At which strain along [100] under uniaxial stress does Ba3ZrTi2O9 (P4mm) have a band gap of 1.71 eV, within 0.01 eV? Calculations with PBEsol in GPAW 26.7.0 provide the answer. It is worth keeping in mind that the runs are limited to a fixed set of settings, namely 0, +1, +2 and +3 %.

At 0 %, the starting point, the result is 1.82 eV. Since the first run, made at the end of the range, gave a value that was too high, every setting that could lower it lies on the same side. We take +2 % next and find 1.75 eV. Drawing a straight line through the last two results, we expect the target near +3.1 %. We run the closest available setting, +3 %, and obtain 1.71 eV. This agrees with the target within the tolerance, which concludes the search.